Screening of crystals of space group P6_3/mmc for a target maximum zone-centre phonon frequency without LO shift

It is to be found which of 12 crystals of space group P6_3/mmc reaches a maximum zone-centre phonon frequency without LO shift of 184.79 cm⁻¹ to within 20.00 cm⁻¹. For this, PBE calculations in CP2K are run on one candidate at a time. Earlier calculations provide the mean nearest-neighbour distance of every candidate, as shown below.

```
candidate  mean nearest-neighbour distance (Å)
Sn                                       2.886
C                                        1.545
Ba3BiP                                   3.259
GaCuO2                                   1.922
P2Te                                     2.349
InCuO2                                   1.954
La2Sn                                    3.371
ScInSe3                                  2.688
NbC                                      2.144
GaInO3                                   2.024
ScInS3                                   2.553
AlW2N                                    2.336
```

For crystals of space group P6_3/mmc, it is known from earlier results that a larger mean nearest-neighbour distance mostly goes with a lower maximum zone-centre phonon frequency without LO shift. Candidates are chosen with this in mind.

A first calculation was made for La2Sn, giving 126.48 cm⁻¹. Since the result was too low, Sn was chosen next for its smaller mean nearest-neighbour distance of 2.886 Å. A value of 179.58 cm⁻¹ was obtained. This is the crystal that was looked for, and no further candidates are examined. In total, two runs were required.